Target: a volume per atom of 15.29 Å³ for ZrMoSi4 (P2), within 0.02 Å³. Variable: biaxial strain in the (010) plane. Method: MACE-MPA-0 in MACE. Only the following settings are available: -0.8, 0, +0.8 and +1.6 %.

First run: -0.8 %, giving 14.81 Å³. Because stretching a crystal usually gives it more volume and the current value is too low, the next setting to try is +0.8 %. This yields 15.14 Å³. From the last two runs, a straight line puts the target at about +1.53 %. At +1.6 % the value is 15.30 Å³. The result is close enough to the target 15.29 Å³. No further run is needed.